Adjusting the biaxial strain in the (001) plane to reach a wanted Fermi velocity in TiCu (P4/nmm)

Problem: at which biaxial strain in the (001) plane does the Fermi velocity of TiCu (P4/nmm) reach 4.40 ×10⁵ m/s, within 0.03 ×10⁵ m/s? We answer this with calculations using r2SCAN in VASP. Before these calculations, all structures had been relaxed with LDA. The calculations are limited to the settings -4.5, -3, -1.5 and 0 %.

A first calculation at 0 % yields 4.05 ×10⁵ m/s. A first result below the target at the outermost setting leaves only one direction open. The search therefore turns to −1.5 % and finds 4.19 ×10⁵ m/s. We are closer, but still short of the target. We push on to −3 % and get 4.40 ×10⁵ m/s. The value matches the target within the tolerance. The search is complete after three runs.

Here are all the runs in a single table. The rows follow the sequence of the work.

```
strain (%)  mean Fermi velocity (×10⁵ m/s)
0                                     4.05
−1.5                                  4.19
−3                                    4.40
```